The question here is at which biaxial strain in the plane normal to [001] the band gap of CsSnI3 (cubic perovskite) reaches 0.12 eV, within 0.01 eV. We answer it with PBEsol calculations in the unnamed code. The available settings are limited to 0, +0.6, +1.2, +1.8, +2.4 and +3 %.

The first run, at 0 %, gives 0.10 eV. The first run already used a setting at one end of the range, and its result came out too low. That leaves only the settings on one side, so the next run uses +1.2 %, which gives 0.16 eV. The last two runs, joined by a straight line, put the target at roughly +0.40 %. At +0.6 %, the closest setting to that, the result is 0.13 eV. This is close enough to the target, and no further runs are needed.